Candidates: 8 crystals of space group Cm that contain nitrogen. Target: a density of 5.18 g/cm³, within 0.09 g/cm³. Method PET-OMat-S, code UPET 0.3.1, one candidate per run.

The mean atomic mass of each candidate is already known and is listed below.

| candidate | mean atomic mass (u) |
|---|---|
| Sc3GaN4 | 32.6 |
| AlGa5PN5 | 39.7 |
| Ti2InCN2 | 41.8 |
| GaSb2N3 | 59.2 |
| TaCrN2 | 65.2 |
| AlGa3PN3 | 38.6 |
| Al2GaBN4 | 23.8 |
| YSc4InN6 | 39.0 |

For crystals of space group Cm that contain nitrogen, previous results link a higher mean atomic mass to a higher density in most cases, which informs the next choice.

For Sc3GaN4, the first candidate, the density comes out as 4.11 g/cm³.

Since the value is below the target, a candidate with a higher mean atomic mass follows: Ti2InCN2, at 41.8 u. Result: 6.29 g/cm³.

The straight line through the last two results reaches the target at a mean atomic mass of about 37.1 u, and AlGa3PN3 (38.6 u) is closest among those left. It gives 4.75 g/cm³.

Linear estimate: mean atomic mass about 39.5 u. Nearest remaining candidate: AlGa5PN5, at 39.7 u. Result: 5.12 g/cm³.

This is the crystal that was looked for, after four runs.